# Selecting one of the crystals that contain oxygen by its maximum zone-centre phonon frequency without LO shift

This section searches 10 crystals that contain oxygen for a maximum zone-centre phonon frequency without LO shift of 752.1 cm⁻¹, with a tolerance of 10.0 cm⁻¹. The maximum zone-centre phonon frequency without LO shift is calculated for each candidate in turn, with SevenNet-0+D3(BJ) in SevenNet.

Earlier calculations provide the mean nearest-neighbour distance for all candidates, shown in the table.

```
candidate	mean nearest-neighbour distance (Å)
HfSiGe2O8 (C2/m)	1.8569
VCr2AlO6 (R3)	1.9390
MgZnSn2O6 (R3)	2.0496
GdAl2GaO6 (Cm)	1.8609
KLaO2 (R-3m)	2.5530
MgSc2ZrO6 (P4/mmm)	2.1362
Zn2PbO4 (spinel)	2.1153
HfWO5 (Pmn2_1)	1.9092
KLaTi2O6 (Amm2)	2.0810
LaYAl2O6 (R32)	1.9903
```

In earlier results for crystals that contain oxygen, mean nearest-neighbour distance and maximum zone-centre phonon frequency without LO shift have mostly moved in opposite directions, a larger mean nearest-neighbour distance going with a lower maximum zone-centre phonon frequency without LO shift. This helps decide which candidate to try.

First, KLaTi2O6 is calculated. Its maximum zone-centre phonon frequency without LO shift is 707.8 cm⁻¹.

The value falls short of the target. Next is MgZnSn2O6, which has a smaller mean nearest-neighbour distance (2.0496 Å), and it gives 601.9 cm⁻¹.

The result for MgZnSn2O6 does not follow the rule of thumb and lies further from the target. Other factors besides the mean nearest-neighbour distance play a part, and the search goes on. To bring the value up, a crystal with a smaller mean nearest-neighbour distance is chosen: GdAl2GaO6, at 1.8609 Å. It gives 791.2 cm⁻¹.

By a linear estimate from the last two results, the target lies near a mean nearest-neighbour distance of 1.8999 Å. The closest remaining candidate is HfWO5 (1.9092 Å), which gives 945.5 cm⁻¹.

With HfWO5, the value moved the wrong way despite the rule of thumb, showing that the mean nearest-neighbour distance alone does not decide the outcome. The search continues from here. To bring the value down, a crystal with a larger mean nearest-neighbour distance is chosen: LaYAl2O6, at 1.9903 Å. It gives 751.5 cm⁻¹.

This crystal is the one that was looked for, so the search ends after five runs.